This section asks which biaxial strain in the (001) plane gives MgSiO3 (C2/m) a volume per atom of 10.89 Å³, within 0.04 Å³. Each run is a rigid-ion Morse calculation in LAMMPS 22 Jul 2025. Runs are only possible at the following settings: 0, +1.5, +3 and +4.5 %.

We start at 0 %, which gives 10.15 Å³. So far the value is too low. Since stretching a crystal usually gives it more volume, the next run moves to the side that this points to, with +3 %, and gives 10.63 Å³. A linear estimate from the last two results puts the target near +4.6 %. We therefore run at +4.5 %, the closest available setting, and obtain 10.88 Å³. The result falls within the tolerance, which completes the search in three runs.

The runs discussed so far are gathered below, listed in the sequence in which they were done.

| strain (%) | volume per atom (Å³) |
|---|---|
| 0 | 10.15 |
| 3 | 10.63 |
| 4.5 | 10.88 |